Using UPET with PET-MAD-S 1.6+D3(BJ), runs at several values of the share of S replaced by Se are made until the lattice parameter a of ZrHfS4 (single layer) is within 0.005 Å of 3.767 Å. Runs are available only at the following settings: 0, 25, 50, 75 and 100 %.

Starting at 50 %, the calculation gives 3.714 Å. Too low so far. To find out which way to move, a second run is done at 0 %, with a result of 3.669 Å. The result got further from the target, so the next try is at 75 %, on the other side, with a result of 3.744 Å. A linear estimate from the last two runs points to about 98 %. The run is made at 100 %, the nearest available setting, and yields 3.770 Å. That is within the tolerance of the target, so the search ends after four runs in total.